Band gap of SiC (P6_3mc) as a function of strain along [1-100] under uniaxial stress

The aim is to find the strain along [1-100] under uniaxial stress at which the band gap of SiC (P6_3mc) reaches 3.81 eV, within 0.01 eV. This is determined with PBE0@PBE calculations in GPAW 26.7.0. The calculations used crystal structures relaxed with PBEsol. Runs are available at 0, +0.8, +1.6 and +2.4 % and at no intermediate or further settings.

The first run, at 0 %, gives 3.84 eV. With the first run at the edge of the range giving too high a value, the search could only move in one direction. +1.6 % was therefore used next and gave 3.76 eV.

A linear estimate based on the last two runs gives +0.60 %. This is rounded to the nearest available setting, +0.8 %, which gives 3.80 eV. This is sufficiently close to the target of 3.81 eV, so the search ends after three runs.